## Searching films that contain nickel for a target net spin moment per atom

Among 9 films that contain nickel, I wanted one with a net spin moment per atom of 0.54 μB, to within 0.05 μB. The net spin moment per atom was calculated with vdW-DF-cx in SIESTA for one candidate at a time. All structures come from an earlier relaxation with PBE. The density of states near the Fermi level of each candidate is already known from earlier calculations, and I list it in the table below.

```
candidate     crystal structure    film  DOS within 0.2 eV of the Fermi level (states/eV per atom)
Fe3Ni2(001)                Immm  13.3 Å                                                        0.9
FeNi3(111)           Cu3Au type   4.1 Å                                                        1.2
FeNi(11-20)             WC type   8.8 Å                                                        1.0
CoNiPt(001)                P2/m  12.8 Å                                                        1.3
NiO(001)              rock salt   8.4 Å                                                        0.8
Ni3Pt2(001)                C2/m   8.4 Å                                                        1.7
NiPd(100)                  Pmmn   9.4 Å                                                        1.8
NiPt(11-20)             WC type   9.5 Å                                                        1.7
Ni2Pd(11-20)              P-3m1   5.3 Å                                                        2.0
```

Earlier results for films that contain nickel show that those with a higher density of states near the Fermi level mostly have a smaller net spin moment per atom. I used this to guide the choice.

First candidate: Ni3Pt2(001), with 0.60 μB. Since the result is above the target, I picked NiPd(100), with a higher density of states near the Fermi level of 1.8 states/eV per atom. Its result is 0.52 μB. This is the crystal I was looking for, so the search ends here.